Among 13 crystals of two elements, the search is for one with a maximum zone-centre phonon frequency without LO shift of 483.0 cm⁻¹ within 10.0 cm⁻¹, using PBE calculations in CP2K 2026.2, one candidate at a time. Each candidate's mean nearest-neighbour distance, known from earlier calculations, appears in the following table.

| candidate | structure | mean nearest-neighbour distance (Å) |
|---|---|---|
| CuPt | P4/mmm | 2.6736 |
| FeP2 | Pnnm | 2.2457 |
| Pt3Sn | Cu3Au type | 2.8802 |
| AlAs | rock salt | 2.6558 |
| TiAl2 | fluorite | 2.6891 |
| MoC2 | I4/mmm | 1.6691 |
| Ba2Si3 | Imm2 | 2.7746 |
| SiGe | Pmm2 | 2.4182 |
| Nb2Se5 | C2/m | 2.4374 |
| ZnAg3 | Cmmm | 2.8835 |
| YZr3 | Cu3Au type | 3.2777 |
| InPt3 | Cu3Au type | 2.8657 |
| Ag3Au | Cmmm | 2.9046 |

Among crystals of two elements, a larger mean nearest-neighbour distance has mostly gone with a lower maximum zone-centre phonon frequency without LO shift in earlier results. The choice of candidates follows this trend.

The search opens with Ag3Au, which gives 159.2 cm⁻¹.

Too low. Next comes Nb2Se5, whose mean nearest-neighbour distance is smaller, at 2.4374 Å, and its result is 299.1 cm⁻¹.

According to a straight line through the last two points, a mean nearest-neighbour distance of about 1.8233 Å should meet the target. The closest remaining choice, MoC2 at 1.6691 Å, gives 1306.5 cm⁻¹.

The last two results, joined by a straight line, point to a mean nearest-neighbour distance near 2.2971 Å. Next is FeP2, whose mean nearest-neighbour distance of 2.2457 Å is closest, and it gives 477.0 cm⁻¹.

That value lies close enough to 483.0 cm⁻¹, and this crystal ends the search after four runs.